# Screening crystals of space group Imm2 by volume per atom

Among 11 crystals of space group Imm2, which has a volume per atom of 32.023 Å³? We accept a deviation of 0.900 Å³. The volume per atom comes from MACE-MPA-0+D3(BJ) calculations in MACE 0.3.16, one candidate at a time. The mean atomic mass is already known for each candidate.

| candidate | mean atomic mass (u) |
|---|---|
| Ga3SbP2 | 65 |
| BaSc2TiO6 | 37 |
| MgHg4Te5 | 146 |
| TaNbP2 | 84 |
| LaScAl2O6 | 33 |
| Hf3Ge3N8 | 62 |
| Mg2Zn2SiSnO8 | 32 |
| YScInN3 | 48 |
| CdHg4Te4S | 146 |
| Ba5In4Te4S7 | 94 |
| Be4CdTe4S | 69 |

A guide for crystals of space group Imm2: when the mean atomic mass is higher, the volume per atom is mostly larger. Earlier results show this.

The first candidate is MgHg4Te5. Its volume per atom comes out as 34.919 Å³. We need to come down, so we choose Ba5In4Te4S7, whose mean atomic mass is lower, at 94 u. This gives 31.465 Å³. That matches the target of 32.023 Å³. The search ends here.